Finding a wanted effective electron mass among crystals of space group R3m

In this section I look among 14 crystals of space group R3m for one whose effective electron mass is 0.400 mₑ, to within 0.010 mₑ. Each candidate was calculated in turn with PBE, using Quantum ESPRESSO 7.5.

From earlier calculations, the band gap of each candidate is already known. I list these values in the following table.

| candidate | band gap (eV) |
|---|---|
| ZnSiN2 | 0.627 |
| KNaLi2I2Cl2 | 3.433 |
| ZrSnPb2O6 | 2.974 |
| Al2GaB2N5 | 2.885 |
| CuAgCl2 | 0.310 |
| CsGeI3 | 1.012 |
| Y2Sc2InN5 | 0.630 |
| Sc3InBN5 | 0.798 |
| Zn5Te3Se2 | 0.498 |
| Zn7SeS6 | 1.453 |
| Be3CdSe3S | 2.586 |
| Al6GaSb7 | 0.601 |
| Sc2AlGaN4 | 0.763 |
| Al8P7N | 0.766 |

In earlier results for crystals of space group R3m, the band gap and the effective electron mass have mostly risen together, a larger band gap going with a larger effective electron mass. I follow this trend in picking the next candidate.

The first candidate is ZnSiN2, with an effective electron mass of 0.209 mₑ.

Too low. The next choice is therefore Be3CdSe3S, with a larger band gap of 2.586 eV. Its result is 0.283 mₑ.

This is too low, so I turned to a crystal with a larger band gap: KNaLi2I2Cl2, whose band gap is 3.433 eV. It gives 0.400 mₑ.

The search is over: this is the crystal that meets the target of 0.400 mₑ.